This search aims to find which of 15 crystals of three elements reaches an elastic constant C13 of 52.84 GPa, to within 2.00 GPa. The calculations use PBE+D3(BJ) in CP2K 2026.2, one crystal after another. What earlier calculations tell us about the mean nearest-neighbour distance of the candidates is summarised in this table.

```
candidate          mean nearest-neighbour distance (Å)
Rb4PBr (P-6m2)                                  3.4051
CaAgAs (P6_3/mmc)                               2.7775
CsBiO2 (R-3m)                                   2.6263
GaIn2Sb3 (P3m1)                                 2.7597
MgSnO3 (R-3)                                    2.0603
AlInBi2 (P3m1)                                  2.7995
CdSnAs2 (I-42d)                                 2.6467
Al2PN (P-4m2)                                   2.0566
Al3As2P (P3m1)                                  2.4069
InAlSb2 (P-4m2)                                 2.7231
Ga2SbP (P-4m2)                                  2.4741
Ga2TeSe (P-3m1)                                 2.5172
InAlSb2 (I-42d)                                 2.7115
MgTl2As2 (R-3m)                                 2.8225
CdHgS2 (P-4m2)                                  2.5496
```

In earlier calculations on crystals of three elements, a larger mean nearest-neighbour distance has mostly been accompanied by a lower elastic constant C13, which gives the search a sensible direction.

To start with, Al2PN is calculated and gives 99.02 GPa.

The value lies above the target. A larger mean nearest-neighbour distance is needed, and InAlSb2 (I-42d), with 2.7115 Å, gives 36.80 GPa.

Following a straight line through the last two points leads to a mean nearest-neighbour distance of about 2.5427 Å. The best match left is CdHgS2, with 2.5496 Å, and the calculation returns 52.50 GPa.

The result sits close enough to the target to settle the matter, and the search ends with this crystal after three runs.